Goal: the biaxial strain in the (001) plane that brings the volume per atom of GaInAs2 (P-4m2) to 26.28 Å³, within 0.04 Å³. Each run is a calculation with SevenNet-l3i5 in SevenNet. The setup allows runs at -1.5, -0.75, 0, +0.75 and +1.5 %, with no settings in between or beyond these.

I start at 0 %, which gives 26.70 Å³. The value so far is too high. Since stretching a crystal usually gives it more volume, the next run moves to −0.75 %, which gives 26.50 Å³. From the last two runs, a linear estimate gives −1.57 %. The closest setting available is −1.5 %, and it gives 26.29 Å³. That is close enough to the target of 26.28 Å³, and the search stops after three runs.

The table below lists all runs described above, in the order in which they were made.

```
strain (%),volume per atom (Å³)
0,26.70
-0.75,26.50
-1.5,26.29
```